The aim is to find the pressure at which K3NaCr2O8 (P-3m1) has a mean nearest-neighbour distance of 1.9240 Å (tolerance 0.0020 Å). Calculations were run with PET-OMat-S in UPET. The available settings are limited to 0, 1.5, 3, 4.5 and 6 GPa.

At 0 GPa, the starting point, the result is 1.9409 Å.

It is known that pressure usually brings the atoms closer together. As the value at this point was too high, 1.5 GPa was chosen next and returned 1.9252 Å.

This meets the target within the tolerance, and the search finished after two runs.